# The band gap on the k-point mesh of crystals that contain boron and a search for a set value

Which of 11 crystals that contain boron has a band gap on the k-point mesh of 2.0 eV, within 0.1 eV? The band gap on the k-point mesh is calculated with PBE+U in VASP, one candidate at a time. Zero stands for any gap under 0.1 eV. Previous calculations supply the volume per atom for all candidates. They are collected in the following table.

| candidate | structure | volume per atom (Å³) |
|---|---|---|
| ErFe3B4O12 | R32 | 10.18 |
| SrNi2B2O6 | I4/mcm | 12.68 |
| EuHoReB2 | Pnma | 19.48 |
| CaVBO4 | Ccc2 | 14.33 |
| MgVB2O6 | P-1 | 9.28 |
| EuGa2B2O7 | Cmcm | 12.16 |
| Ca2FeB2O6 | P2_1/c | 12.01 |
| Eu5Ni2B6 | R-3m | 17.34 |
| MgMnB3O7 | Cmme | 8.83 |
| Gd3Pt7B2 | R-3m | 16.92 |
| EuB2O4 | Pbcn | 12.85 |

Guide for the search: in earlier results for crystals that contain boron, a larger volume per atom mostly came with a smaller band gap on the k-point mesh.

For the first candidate, Gd3Pt7B2, the result is 0.0 eV. The result is too low. With a smaller volume per atom of 10.18 Å³, ErFe3B4O12 is next and gives 2.5 eV. From a straight line through the two latest results, the target lies at a volume per atom of roughly 11.53 Å³. We take Ca2FeB2O6, with 12.01 Å³, and obtain 3.8 eV. For Ca2FeB2O6, the result lies further from the target than before. This shows that the volume per atom does not determine everything. We are above the target and therefore move to a larger volume per atom. For CaVBO4, at 14.33 Å³, we find 1.5 eV. The linear estimate from the last two results places the target near a volume per atom of 13.83 Å³. The closest candidate left is EuB2O4 (12.85 Å³), which yields 2.0 eV. That meets the tolerance. The search ends here after five runs.